## Finding the share of P replaced by Se at which InB3P4 (P-4m2) reaches a target distance to the site's neighbours

To find the share of P replaced by Se at which the distance to the site's neighbours of InB3P4 (P-4m2) is 2.14 Å, within 0.01 Å, I ran a series of calculations with MACE-MPA-0 in MACE. Bear in mind that the calculations can be set up at 0, 6.25, 12.5 and 25 % and at no other settings.

To begin with I tried 25 %, which gave 2.16 Å. With the first run at the very end of the range and its value too high, there was just one direction left to go. 12.5 % came next and gave 2.14 Å. Since this lies within the tolerance, the search was complete after two runs.